# Searching crystals that contain boron for a given cohesive energy

Here the search is over 8 crystals that contain boron for a cohesive energy of 4.87 eV/atom, allowing 0.05 eV/atom. The calculations are done one at a time with PBEsol in VASP. All structures used here come from an earlier relaxation with r2SCAN. Each candidate's mean atomic mass is known beforehand and shown below.

| candidate | structure | mean atomic mass (u) |
|---|---|---|
| B2AsP | Cm | 31.9 |
| BAs | wurtzite | 42.9 |
| BSb | wurtzite | 66.3 |
| AgGeBO4 | I-4 | 36.5 |
| AgSiBO4 | I-4 | 30.1 |
| AlInBP3 | Cm | 40.9 |
| BP | wurtzite | 20.9 |
| BP | zinc blende | 20.9 |

Earlier results for crystals that contain boron suggest that a higher mean atomic mass usually goes with a lower cohesive energy, and we use that to guide the choice.

I started with AgSiBO4, whose cohesive energy comes out as 6.09 eV/atom. The value is above the target. A crystal with a higher mean atomic mass is needed, so I took BSb (mean atomic mass of 66.3 u), and it gives 4.53 eV/atom. Since the result is too low, I moved to a crystal with a lower mean atomic mass, namely BAs (42.9 u), which gives 5.07 eV/atom. To sum up the three runs: the results and the search rule point to a mean atomic mass somewhere between 42.9 u and 66.3 u for the crystal we want. Looking through the candidates not yet tried, none has a mean atomic mass in that interval. The best result so far remains 5.07 eV/atom, for BAs.